We search 11 crystals of space group P4/mmm for a mean nearest-neighbour distance of 2.3379 Å, with a tolerance of 0.0200 Å, calculating one candidate at a time with MACE-MPA-0 in MACE 0.3.16. The following table gives the known mean atomic mass for each candidate.

| candidate | mean atomic mass (u) |
|---|---|
| GaCo4Ni3 | 60.19 |
| Sc2GaInN4 | 41.31 |
| Nb2SiC | 56.48 |
| CePrH6 | 35.88 |
| La2Al8Ru | 54.07 |
| ZrTaCN | 74.55 |
| Zn2NiAu | 96.61 |
| TiNiSi4 | 36.48 |
| SrCaNb2O6 | 40.95 |
| Ti4Ag3Ir | 88.41 |
| MnIr | 123.58 |

In earlier results for crystals of space group P4/mmm, crystals with a higher mean atomic mass have usually had a larger mean nearest-neighbour distance. The search makes use of this trend.

1. The first candidate is Nb2SiC, whose mean nearest-neighbour distance comes out at 2.4064 Å.
2. The value lies above the target, and the next choice is therefore La2Al8Ru, with a lower mean atomic mass of 54.07 u. Its result is 2.8649 Å.
3. The rule of thumb fails here: La2Al8Ru lies further from the target than before. The mean atomic mass is not all that counts, and the search continues. Since the value is too high, we try CePrH6, whose mean atomic mass is lower at 35.88 u. The result is 2.3511 Å.

This is the crystal we were looking for, so the search stops here.